For AlInP2 (P-4m2), the aim is a volume per atom of 22.838 Å³, within 0.010 Å³. The question is what strain along [001] under uniaxial stress gets there, and PBEsol calculations in GPAW 26.7.0 answer it. The search is confined to -1, 0, +1 and +2 %, as these are the only settings at which runs can be made.

To begin with, a calculation at 0 % yields 22.733 Å³.

It is well established that stretching a crystal usually gives it more volume. Given that the current value is too low, +2 % is the natural next choice, and it yields 22.875 Å³.

With the target somewhere between the runs at 0 % and +2 %, a calculation at +1 % follows and yields 22.804 Å³.

Neither +1 % nor +2 % lands within the tolerance, although these neighbouring settings give results on either side of 22.838 Å³. The nearer one is +1 %, with 22.804 Å³. Interpolating in a straight line, the target would be reached at about +1.5 %.